**Finding the strain along [111] under uniaxial stress that gives Al12Mo (Im-3) a desired volume per atom**

For Al12Mo (Im-3), the strain along [111] under uniaxial stress is sought at which its volume per atom comes to 16.73 Å³, within 0.01 Å³, by means of SevenNet-0 calculations performed with SevenNet 0.13.0. Calculations are available only at -3, -2, -1 and 0 %, so the answer can be given only in terms of these settings.

At 0 %, the initial run produces 16.77 Å³. It is established that stretching a crystal usually gives it more volume. As the value found up to this point is too high, the search continued at -2 %, where the calculation gave 16.70 Å³.

A straight line through the last two runs reaches the target at about -1.1 %. The nearest available setting is -1 %, which gives 16.73 Å³. The result is thus within the tolerance, which concludes the search after three runs.

The runs described above are collected in the table below, in the order in which they were carried out.

| strain (%) | volume per atom (Å³) |
|---|---|
| 0 | 16.77 |
| -2 | 16.70 |
| -1 | 16.73 |